### Volume per atom of KNbO3 (R3m) as a function of biaxial strain in the (11-20) plane

Target: a volume per atom of 13.03 Å³ ± 0.04 Å³ for KNbO3 (R3m). Parameter varied: biaxial strain in the (11-20) plane. Method: r2SCAN, the unnamed code. Only the settings -4.5, -3, -1.5 and 0 % are available for the calculations.

First setting: -1.5 %. Result: 12.76 Å³.
At this stage the result is too low, and stretching a crystal usually gives it more volume. Setting 0 % is therefore run next. It gives 13.01 Å³.
This meets the target of 13.03 Å³ within the tolerance, and the search stops here.